Question: which of 11 antimony-doped crystals has a substitution energy of 1.045 eV, within 0.090 eV? The substitution energy is calculated with r2SCAN in VASP, one candidate at a time.

For each candidate, the change in volume per atom from earlier calculations is as follows.

```json
[
  {"candidate": "Hf2Ge", "crystal structure": "I4/mcm", "defect": "Sb-doped, cell of 24 atoms", "change in volume (%)": 1.79},
  {"candidate": "Cd4Te3Se", "crystal structure": "Pmm2", "defect": "Sb-doped, cell of 32 atoms", "change in volume (%)": 0.99},
  {"candidate": "SiGe", "crystal structure": "wurtzite", "defect": "Sb-doped, cell of 36 atoms", "change in volume (%)": 1.50},
  {"candidate": "Si", "crystal structure": "diamond", "defect": "Sb-doped, cell of 54 atoms", "change in volume (%)": 0.89},
  {"candidate": "SiSn", "crystal structure": "zinc blende", "defect": "Sb-doped, cell of 32 atoms", "change in volume (%)": 0.67},
  {"candidate": "ZrSnSe2S2", "crystal structure": "Cc", "defect": "Sb-doped, cell of 24 atoms", "change in volume (%)": 0.29},
  {"candidate": "FeSi", "crystal structure": "CsCl type", "defect": "Sb-doped, cell of 32 atoms", "change in volume (%)": 3.21},
  {"candidate": "LiBi", "crystal structure": "P4/mmm", "defect": "Sb-doped, cell of 32 atoms", "change in volume (%)": -0.41},
  {"candidate": "SiGeSn2O8", "crystal structure": "Cmmm", "defect": "Sb-doped, cell of 48 atoms", "change in volume (%)": 2.51},
  {"candidate": "Cs2AgBiBr6", "crystal structure": "Fm-3m", "defect": "Sb-doped, cell of 40 atoms", "change in volume (%)": -0.67},
  {"candidate": "CaMg2Bi2", "crystal structure": "P-3m1", "defect": "Sb-doped, cell of 30 atoms", "change in volume (%)": -0.45}
]
```

Among antimony-doped crystals, a larger change in volume per atom mostly goes with a higher substitution energy, according to earlier results. The choice of the next candidate follows this trend. Starting with Sb-doped FeSi gives 4.102 eV. The result is too high. Sb-doped LiBi, with a smaller change in volume per atom of -0.41 %, follows and gives -0.060 eV. Linear estimate from the last two points: target at a change in volume per atom of about 0.55 %. Closest remaining candidate: Sb-doped SiSn, at 0.67 %. Result: 0.974 eV. With a deviation from 1.045 eV inside the tolerance, this crystal is the one sought.